Here the task is to find which pressure gives HfSiO4 (I4_1/amd) a mean nearest-neighbour distance of 1.6871 Å, within 0.0010 Å, and PBEsol calculations in Quantum ESPRESSO do the work. Now, runs can be done at 0, 3, 6 and 12 GPa, but not at any other setting.

Our opening run at 0 GPa yields 1.7109 Å. What we have so far is too high. Physics helps here: pressure usually brings the atoms closer together. Following that, the next setting is 6 GPa, and it gives 1.6987 Å.

Drawing a straight line through the last two points puts the target near 11.7 GPa, so we go to 12 GPa, the closest available setting, and get 1.6877 Å. That is within the tolerance of the target, so the search stops here.